The task is to find, among 9 crystals that contain iron, a crystal with a net spin moment per atom of 2.25 μB, within 0.06 μB. We calculate the net spin moment per atom for one candidate after another, with PBEsol in SIESTA 5.4.2. The crystal structures used here had been relaxed beforehand with PBE.

Before starting, it helps to recall the density of states near the Fermi level of the candidates, known from earlier calculations:

| candidate | DOS within 0.2 eV of the Fermi level (states/eV per atom) |
|---|---|
| MnFeCoNi (P4mm) | 0.84 |
| La2MnFeO6 (P4/mmm) | 0.31 |
| MnFeNi3Pd3 (Amm2) | 0.71 |
| FeCo9 (P-6m2) | 0.94 |
| Fe5Pd (P-3m1) | 0.99 |
| Fe4Co3Pt (P4/mmm) | 0.89 |
| FeCoB2 (Pmn2_1) | 0.60 |
| FeCuSeO (P3m1) | 0.64 |
| Fe2Ni (I4/mmm) | 0.81 |

Earlier results for crystals that contain iron show that those with a higher density of states near the Fermi level mostly have a larger net spin moment per atom. We use this to guide the choice of candidates. For MnFeNi3Pd3, the first crystal we calculate, the net spin moment per atom is 1.21 μB. Since the value is too low, the next candidate should have a higher density of states near the Fermi level. We take Fe5Pd, with 0.99 states/eV per atom, which gives 2.29 μB. This crystal is the one we were looking for, so the search ends here.